The aim here is to find the pressure at which Ga4Sn3Pb (I-42m) has a mean nearest-neighbour distance of 2.8815 Å, within 0.0010 Å. The calculations use MACE-MPA-0 in MACE. Keep in mind that results exist only at 0, 0.5, 1 and 1.5 GPa.

We start at 1 GPa, which gives 2.8624 Å. The value so far is too low. Since pressure usually brings the atoms closer together, the next setting to try is 0 GPa, which gives 2.8819 Å. This lands within the tolerance around the target of 2.8815 Å, so no further runs are needed.